Which of the crystals that contain germanium has the wanted effective electron mass

Among 9 crystals that contain germanium, one with an effective electron mass of 0.231 mₑ is wanted. Results within 0.010 mₑ count as a match. The effective electron mass comes from PW91 calculations in SIESTA 5.4.2, done for one candidate after another. Before these calculations, all structures were relaxed with PBEsol.

Earlier calculations provide the band gap of all candidates. These values are listed below.

```json
[
  {"candidate": "Si3GeC4", "structure": "Cm", "band gap (eV)": 2.34},
  {"candidate": "SiGe2SnO8", "structure": "Imm2", "band gap (eV)": 1.56},
  {"candidate": "Si3GeSn2", "structure": "I-4m2", "band gap (eV)": 0.32},
  {"candidate": "ScAgGe2O6", "structure": "R-3", "band gap (eV)": 1.85},
  {"candidate": "Hf2GeO6", "structure": "C2", "band gap (eV)": 4.14},
  {"candidate": "SiGe3Sn2N8", "structure": "Pm", "band gap (eV)": 1.40},
  {"candidate": "Si7Ge5", "structure": "P3m1", "band gap (eV)": 0.38},
  {"candidate": "Hf2SiGeO8", "structure": "Pm", "band gap (eV)": 2.47},
  {"candidate": "SiGe3Sn2N8", "structure": "Cm", "band gap (eV)": 1.12}
]
```

Among crystals that contain germanium, a larger band gap mostly goes with a larger effective electron mass. This is known from earlier results. It helps us choose the next candidate. The search begins with Hf2GeO6. Its effective electron mass is 0.603 mₑ. This result is too high. So the next candidate should have a smaller band gap. I chose SiGe2SnO8, with a band gap of 1.56 eV. It gives 0.247 mₑ. A straight line through the last two results puts the target at a band gap of about 1.44 eV. Of the remaining candidates, SiGe3Sn2N8 (Pm) comes nearest, with 1.40 eV. It gives 0.228 mₑ. With 0.228 mₑ, SiGe3Sn2N8 (Pm) is a match. In total, three runs were made.